Which of these 12 crystals of space group P3m1 reaches a bulk modulus of 60.25 GPa? A miss of up to 1.00 GPa is allowed. We compute the bulk modulus of one candidate after another, using PBEsol in ABINIT. Earlier calculations give the mean nearest-neighbour distance of each candidate. They are listed below.

```
candidate,mean nearest-neighbour distance (Å)
Zn2CdTeS2,2.424
Ga6SbP5,2.379
Al3As2P,2.411
GaBSbP,2.148
Zn3HgSeS3,2.363
Zn3CdSeS3,2.360
LiInTe2,2.712
ZnBeTeSe,2.332
Zn3CdSe2S2,2.381
Al6SbP5,2.393
In6SbP5,2.570
GaBP2,2.075
```

Earlier results for crystals of space group P3m1 show a pattern. Those with a larger mean nearest-neighbour distance mostly have a lower bulk modulus. This guides our choice.

Ga6SbP5 comes first. Its bulk modulus is 75.02 GPa.

Too high. The next candidate should have a larger mean nearest-neighbour distance. We take In6SbP5 (2.570 Å), which gives 60.42 GPa.

This crystal meets the target of 60.25 GPa. The search is complete.